For Al2SbP (R3m), the biaxial strain in the (0001) plane was sought at which the strain normal to the plane equals 0.4 %, within 0.1 %. The answer was obtained from PET-MAD-S 1.6 calculations in UPET 0.3.1. Calculations are restricted to the settings -1.6, -0.8, +0.8 and +1.6 %, and no others can be run.

A first run was made at -1.6 % and gave 0.9 %.

So far the value is too high. The next setting, -0.8 %, was picked on the side indicated by the fact that a crystal that is stretched in a plane usually gets thinner across it, and it gave 0.4 %.

The target of 0.4 % is met within the tolerance, so no further runs were needed.